We search 9 crystals that contain zirconium for one with a mean nearest-neighbour distance of 2.173 Å, within 0.030 Å, computing candidates one by one with LAK in VASP.

Each candidate's mean atomic mass is known beforehand and given below.

| candidate | structure | mean atomic mass (u) |
|---|---|---|
| ZrGe2SnO6 | P4/mmm | 45.12 |
| Zr2Ga | I4/mcm | 84.06 |
| ZrFe2Si2 | I4/mmm | 51.82 |
| Zr2HfNbSi4 | Pmm2 | 70.77 |
| SrZrO3 | P4mm | 45.37 |
| ZrHf2GeO8 | P-42m | 54.07 |
| Cs2ZrCl6 | Fm-3m | 63.30 |
| ZrHfC2 | P4/mmm | 73.43 |
| Zr6FeTe2 | P-62m | 95.38 |

Guiding the search is a trend seen earlier in crystals that contain zirconium, whose members with a higher mean atomic mass mostly show a larger mean nearest-neighbour distance.

1. First up is Zr2Ga: 2.864 Å.
2. With the result too high, we turn to SrZrO3, which has a lower mean atomic mass (45.37 u). Result: 2.192 Å.

With this result, the crystal that was looked for is found after two runs.